### Locating a target ionisation energy within sheets that contain gallium

From a set of 8 sheets that contain gallium, a crystal with an ionisation energy of 5.158 eV, within 0.050 eV, is to be found by successive PBEsol+D3(BJ) calculations with GPAW. The crystal structures were not relaxed in these calculations but taken from a prior relaxation with PBE+D3(BJ).

The band gap of each candidate, as known from earlier calculations, is listed in the following table.

| candidate | form | band gap (eV) |
|---|---|---|
| GaTeCl | 3 layers | 2.195 |
| Ga2SeS | 4 layers | 1.368 |
| GaCuBr4 | 3 layers | 0.170 |
| GaTe | 4 layers | 0.370 |
| GaSe | 4 layers | 1.054 |
| Ga4TeSe3 | 2 layers | 1.186 |
| GaIn3Se3S | single layer | 1.603 |
| Ga3Te2Se | 2 layers | 1.244 |

Earlier results for sheets that contain gallium show that a larger band gap mostly goes with a higher ionisation energy, and this trend is used to guide the choice of candidates. GaSe is calculated first and gives 5.001 eV. A larger band gap is sought next because the value is too low, and Ga3Te2Se, with a band gap of 1.244 eV, gives 5.071 eV. Linear estimation based on the last two results indicates a band gap of roughly 1.480 eV. The candidate nearest to this, Ga2SeS at 1.368 eV, results in 5.504 eV. The wanted crystal could not be located among the candidates examined. It is inferred from the results and the governing rule that its band gap lies between 1.244 eV and 1.368 eV, a range in which no untried candidate is found. Across the three runs performed, the closest value, 5.071 eV, was computed for Ga3Te2Se.